Calculations with PBEsol in VASP 6.6.1 are run on 9 crystals of space group P4mm that contain palladium, one after the other, until one has a minimum optical phonon frequency of 119.1 cm⁻¹ within 2.0 cm⁻¹.

The candidates and their known mean atomic mass are listed here.

```
candidate  mean atomic mass (u)
Pd2SiGe                      78
CoNiPdPt                    105
YPd3Ge                       96
AlGaNiPd                     65
NiPdSi2                      55
BaPd2GeP                     91
MnFeNiPd                     69
ZnPdRuPb                    120
BaPd2SbP                    101
```

Earlier data on crystals of space group P4mm that contain palladium show a trend. A higher mean atomic mass mostly comes with a lower minimum optical phonon frequency.

First candidate: NiPdSi2. Result: 152.9 cm⁻¹. The result exceeds the target. We move to Pd2SiGe, with a higher mean atomic mass of 78 u, and get 111.5 cm⁻¹. From a straight line through the last two points, the target lies near a mean atomic mass of 74 u. We take MnFeNiPd, at 69 u, and get 119.1 cm⁻¹. This crystal is the one that was looked for.